The aim is to find which of 12 crystals of four elements has a mean nearest-neighbour distance of 2.17 Å, to within 0.04 Å. The mean nearest-neighbour distance is calculated for one candidate at a time with PET-MAD-S 1.6 in UPET.

The search is guided by the mean atomic mass, which is already known for all candidates:

```
candidate    structure  mean atomic mass (u)
ScAl2InO6       P2_1/c                 30.97
Li3AuB4C4         P2/m                 25.76
Zr2HfSnS8          I-4                 61.34
BaSr2Nb3O9      P4/mmm                 49.02
Li4AgAuSb2       P-4m2                 72.02
Hg4TeSe2S           Pm                140.00
Cd12TeSeS10         P1                 78.17
In5BiSb3P          R3m                117.93
InGaZnO4           R3m                 44.85
ZrTiNb2N4        I-4m2                 47.62
Y3Sc2InN6         P3m1                 46.29
Ga2InSbP2         P3m1                 73.00
```

Earlier results for crystals of four elements show that those with a higher mean atomic mass mostly have a larger mean nearest-neighbour distance, and this guides the choice of candidates.

InGaZnO4 is taken first, and its mean nearest-neighbour distance is 1.98 Å. With the value below the target, a candidate with a higher mean atomic mass is needed, and Zr2HfSnS8 (61.34 u) gives 2.48 Å. Drawing a straight line through the two latest results gives a mean atomic mass of about 51.12 u. BaSr2Nb3O9, with 49.02 u, is the nearest of those remaining and gives 2.19 Å. That matches the target of 2.17 Å to within tolerance, so this crystal is the one sought, found after three runs.